## Finding the share of As replaced by P at which Ga3SbAs2 (Imm2) reaches a target lattice parameter b

The aim here is to find the share of As replaced by P at which the lattice parameter b of Ga3SbAs2 (Imm2) equals 12.1638 Å to within 0.0200 Å. The calculations use PBEsol+D3 as implemented in SIESTA. Calculations are available only at 0, 25, 50, 75 and 100 %.

The initial run is made at 25 % and gives 12.2524 Å.

This is too high, and a single run does not show which direction lowers it, so a second run is made at 50 %. It gives 12.1654 Å.

This meets the target 12.1638 Å within the tolerance, and no further run is needed.